Strain along [0001] under uniaxial stress needed for a chosen mean nearest-neighbour distance in Be (hcp)

We looked for the strain along [0001] under uniaxial stress at which the mean nearest-neighbour distance of Be (hcp) comes to 2.2272 Å, allowing a tolerance of 0.0030 Å. Each run used PBEsol in VASP. Bear in mind that we can only look at -2.4, -1.2, 0, +1.2 and +2.4 %, since those are the settings for which runs can be done here.

The search begins at 0 %, which gives 2.2083 Å.

The value so far is too low. Since stretching a crystal usually moves its atoms apart, the next setting to try is +1.2 %, which gives 2.2256 Å.

That is close enough to the target of 2.2272 Å, and the search ends.